The aim is to find the pressure at which the lattice parameter b of Zr2TiVSi4 (Pmm2) reaches 7.29 Å, within 0.01 Å. Calculations with AM05 in SIESTA 5.4.2 are used. Calculations are available only at 0, 3, 6, 9 and 12 GPa.

We start at 0 GPa and obtain 7.34 Å.

As the value is too high and pressure usually shortens the lattice parameters, the next run uses 3 GPa. The result is 7.29 Å.

This satisfies the target within tolerance, and the search ends.